Search among crystals of four elements for a target volume per atom

Calculations with PET-MAD-S 1.6 in UPET were made, one candidate at a time, to find which of 14 crystals of four elements had a volume per atom of 16.32 Å³ within 0.80 Å³.

For all candidates the mean atomic mass was known in advance:

| candidate | structure | mean atomic mass (u) |
|---|---|---|
| AlAgSeS | Cc | 61 |
| BeCd2HgTe4 | Pm | 118 |
| Cd3BrCl3F2 | Fmm2 | 62 |
| CsRbClF | P4/mmm | 68 |
| Al8Si2GeC3 | Cm | 27 |
| LuSbN2F2 | P-4m2 | 60 |
| AlGa2SbP2 | Cm | 58 |
| ZrSiGe2O8 | Immm | 33 |
| ZnGeCS | Pmm2 | 46 |
| AlSb2AsP2 | P3m1 | 68 |
| Ga4SbAs2P | P3m1 | 73 |
| K6NbSbSe8 | R3 | 68 |
| Ti2V2Si3Ge | Pmm2 | 44 |
| Li6WSnS8 | P-42m | 38 |

For crystals of four elements, a higher mean atomic mass had mostly gone with a larger volume per atom in earlier results, and this was used to decide which candidate to try. BeCd2HgTe4 came first and gave a volume per atom of 31.63 Å³. Since the value exceeded the target, Ga4SbAs2P, with its lower mean atomic mass of 73 u, was taken next, giving 23.60 Å³. A straight line through the last two results put the target at a mean atomic mass of about 32 u. Of the candidates left, ZrSiGe2O8 came nearest, at 33 u, and gave 9.86 Å³. Being too low, the result pointed to a higher mean atomic mass. ZnGeCS (46 u) was calculated next and gave 15.55 Å³. This one fell within the tolerance and was taken as the result of the search for 16.32 Å³.